The task in this entry is to find the pressure at which the lattice parameter a of Zr3HfO8 (R-3m) comes to 3.582 Å, with a tolerance of 0.002 Å. I use MACE-MPA-0+D3(BJ) in MACE. Only the settings 0, 2.5, 5 and 7.5 GPa are open to calculation.

At 0 GPa the result is 3.615 Å. I next try 2.5 GPa, because the current value is too high and pressure usually shortens the lattice parameters. The run gives 3.603 Å. From the last two runs, a straight line points to about 6.9 GPa. At 7.5 GPa, the nearest available setting, the result is 3.581 Å. The result falls inside the tolerance, and I stop the search at this point.